This search goes through 16 crystals of space group Pbam to find one with a maximum atomic spin moment of 2.08 μB, within 0.10 μB. Candidates are calculated one by one with PBE, using VASP 6.6.1.

The table below lists the volume per atom for each candidate. These values come from earlier calculations.

```
candidate	volume per atom (Å³)
Sc2Ni5B4	10.3
Sc2Co2Os3C4	12.1
Li2Ni3C2	8.9
LuFeB3P	10.5
Sc2Cr5C4	9.9
Li2Ni3Pd3	12.7
YCoB4	9.5
Na2MnCl4	23.2
YCrB3C	9.3
ScMnB4	8.8
Na2NiCl4	21.8
La2CdFe2	23.7
Lu5Cr2In4	23.6
Sc2Ni2PtSi2	14.8
Mn2Ga2Rh3As	14.1
V2Rh3Sn2As	16.0
```

The choice is guided by earlier results for crystals of space group Pbam. In these, the crystals with a larger volume per atom mostly also have a larger maximum atomic spin moment.

1. We start with Na2NiCl4, which gives 1.49 μB.
2. Too low. Following the rule of thumb, we pick La2CdFe2, with a larger volume per atom of 23.7 Å³. The result is 2.02 μB.

La2CdFe2 meets the target with 2.02 μB. The search took two runs.